Searching crystals that contain phosphorus for a given elastic constant C33

Question: which of 11 crystals that contain phosphorus has an elastic constant C33 of 588.2 GPa, within 4.0 GPa? The elastic constant C33 is calculated with LDA in CP2K, one candidate at a time. Each candidate has a known volume per atom from earlier work. The values are these:

| candidate | volume per atom (Å³) |
|---|---|
| Al2GaP3 (P3m1) | 19.910 |
| Ga2InBi2P (I-4m2) | 28.375 |
| AlIn2AsP2 (P3m1) | 24.029 |
| B3PN2 (I-4m2) | 7.444 |
| AlGa2SbP2 (P3m1) | 22.378 |
| Ga2PBr (R3m) | 24.849 |
| Al2GaSb2P (P3m1) | 25.235 |
| GaIn2AsP2 (I-4m2) | 23.916 |
| AlInP2 (P3m1) | 22.341 |
| AlGa3P4 (P-4m2) | 19.789 |
| As3P (R-3m) | 19.458 |

The choice rests on earlier results for crystals that contain phosphorus. In these, the elastic constant C33 mostly falls as the volume per atom rises.

The first candidate is AlGa3P4. Its elastic constant C33 comes out at 139.7 GPa.

The value falls short. The choice moves to a smaller volume per atom: B3PN2, at 7.444 Å³. It gives 590.1 GPa.

This is the crystal that was sought.